**Setting the density of NbW3SeS7 (Pm) by biaxial strain in the (001) plane**

I ran LDA in SIESTA to find the biaxial strain in the (001) plane at which NbW3SeS7 (Pm) reaches a density of 7.41 g/cm³. The tolerance was 0.03 g/cm³. Any run would have to use one of -2, -1, 0, +1 and +2 %.

The first run, at 0 %, gives 7.52 g/cm³.

The current value is too high. The relevant fact here is that stretching a crystal usually lowers its density. Following it, the next setting is +2 %. That run gives 7.28 g/cm³.

Drawing a straight line through the last two points puts the target near +0.9 %. The nearest setting I can use is +1 %. It gives 7.40 g/cm³.

That result meets the target within the tolerance. No further runs are needed.